Ge (diamond): locating the biaxial strain in the (111) plane that yields a chosen maximum zone-centre phonon frequency without LO shift

This entry records a search for the biaxial strain in the (111) plane at which Ge (diamond) has a maximum zone-centre phonon frequency without LO shift of 301.2 cm⁻¹, to within 1.0 cm⁻¹. All runs use LDA in VASP 6.6.1. No settings other than -1.6, -0.8, 0, +0.8 and +1.6 % could be computed in this series.

The series began at 0 %, with a result of 291.7 cm⁻¹. As the value is too low and the direction is not yet known, a second point was calculated at -0.8 %. The result was 296.4 cm⁻¹.

A straight line through the last two runs reaches the target at about -1.62 %. The nearest available setting, -1.6 %, gave 300.8 cm⁻¹. The target is thus met within the tolerance, and the search concludes.